Searching among crystals of space group P3m1 for a given minimum optical phonon frequency

The search concerns 12 crystals of space group P3m1, and the goal is a minimum optical phonon frequency of 31.36 cm⁻¹, within 2.00 cm⁻¹. With LDA in CP2K, the candidates are calculated one at a time. Each candidate's mean atomic mass is known beforehand and appears in the table below.

| candidate | mean atomic mass (u) |
|---|---|
| GaIn2SbAs2 | 95.2 |
| Sn4Se3S5 | 72.7 |
| Al2GaP3 | 36.1 |
| B2TeC | 40.3 |
| In2AsP | 83.9 |
| ScIn2N3 | 52.8 |
| GaIn2SbP2 | 80.5 |
| InAgSe2 | 95.2 |
| InBP2 | 46.9 |
| InAgS2 | 71.7 |
| AlGaInAs3 | 72.7 |
| AlIn2AsN2 | 59.9 |

Previous results for crystals of space group P3m1 indicate that a higher mean atomic mass mostly comes with a lower minimum optical phonon frequency. Candidates are chosen with this in mind.

For InBP2, the first candidate, the calculation gives 76.89 cm⁻¹. With the last value too high, Sn4Se3S5 is taken next, as its mean atomic mass (72.7 u) is higher. The calculation yields 19.68 cm⁻¹. Fitting a straight line to the last two results gives about 67.4 u as the mean atomic mass for the target. With 71.7 u, InAgS2 is the nearest candidate left, and it comes out at 30.51 cm⁻¹. Here the target of 31.36 cm⁻¹ is met, and the crystal in question has been found after three runs.